Our question is at what pressure the lattice parameter a of ZrHfSi2O8 (Amm2) reaches 3.578 Å, allowing a tolerance of 0.003 Å. To answer it, we run calculations with PET-OMat-S+D3(BJ) in UPET 0.3.1. Only 0, 1.5, 3 and 6 GPa are available as settings for the runs, and any answer must be chosen from among them.

To get started, we calculate at 0 GPa and obtain 3.609 Å. Since the result so far is too high and since pressure usually shortens the lattice parameters, the sensible next step is 3 GPa. Running it gives 3.577 Å.

This is close enough to 3.578 Å to count as a match, so no further runs are needed. In total we made two runs. For a more precise answer, interpolation between the runs puts exactly 3.578 Å at about 2.91 GPa.